### Target density of HfNbN2 (C2/m): scan in strain along [100] under uniaxial stress

For HfNbN2 (C2/m), the strain along [100] under uniaxial stress is varied until the density is within 0.009 g/cm³ of 11.058 g/cm³. All runs use PET-OMat-S in UPET. The permitted settings are -1.2, 0, +1.2 and +2.4 %. No other values can be requested.

At 0 %, the first calculation yields 11.005 g/cm³. −1.2 % is chosen next. The value so far is too low, and stretching a crystal usually lowers its density. The run with −1.2 % gives 11.062 g/cm³. This is within the tolerance, and the search ends.